Finding a target formation energy among crystals of space group I-42m

Question for this entry: which of the 13 crystals of space group I-42m reaches a formation energy of -2.57 eV/atom (within 0.10 eV/atom)? Each candidate gets its own r2SCAN calculation in GPAW.

Here is the volume per atom of each candidate, as known from earlier work:

| candidate | volume per atom (Å³) |
|---|---|
| Mg2AlCuSe4 | 24.0 |
| Mo3P | 14.5 |
| CdAg2GeTe4 | 32.1 |
| ScTi2AgO6 | 10.8 |
| Li2CdGeTe4 | 31.2 |
| Cu2ZnSnS4 | 19.8 |
| Zn2AlAgS4 | 20.3 |
| ZnAg2SnS4 | 22.9 |
| BeCdSn2As4 | 25.0 |
| ScTi2AuO6 | 10.9 |
| CaRu2PbO6 | 11.9 |
| K2CdSiS4 | 27.9 |
| Ca2GaCuSe4 | 28.1 |

Earlier results for crystals of space group I-42m show that those with a larger volume per atom mostly have a higher formation energy. I use this to choose the next candidate. Candidate 1 is ZnAg2SnS4. Result: -0.50 eV/atom. To bring the value down I chose ScTi2AgO6, whose volume per atom of 10.8 Å³ is smaller. Its result is -2.82 eV/atom. The last two results point, along a straight line, to a volume per atom near 12.1 Å³. I ran CaRu2PbO6, whose volume per atom is 11.9 Å³, and got -1.56 eV/atom. That is too high, so next is a crystal with a smaller volume per atom: ScTi2AuO6, at 10.9 Å³. It gives -2.64 eV/atom. Good enough: this crystal meets the target, and it took four runs.